To find the biaxial strain in the (0001) plane giving CsNaCl2 (R-3m) a density of 2.852 g/cm³ (tolerance 0.008 g/cm³), a series of PBE calculations was run in VASP 6.6.1. Only the settings -1.5, 0, +1.5 and +3 % can be run.

The first run, at 0 %, gives 2.907 g/cm³.

The current result is too high. Since stretching a crystal usually lowers its density, the next run uses +1.5 %, on the side this indicates. It gives 2.855 g/cm³.

The deviation from the target is within the tolerance, which ends the search.